The question addressed is which biaxial strain in the (0001) plane gives TaN (NiAs type) a maximum zone-centre phonon frequency without LO shift of 613.2 cm⁻¹ to within 5.0 cm⁻¹. The answer comes from a series of PET-OMat-S calculations in UPET 0.3.1. Calculations are limited to a fixed set of settings, namely -4.5, -3, -1.5 and 0 %.

At -3 %, the starting point, the result is 554.2 cm⁻¹. This is too low, and a single run does not show which way the setting should move, so a second run follows at 0 %. It gives 501.2 cm⁻¹.

The value moved away from the target, so the next run is made on the other side, at -4.5 %, giving 610.4 cm⁻¹. This meets the target within the allowed tolerance, and the search ends with three runs in total.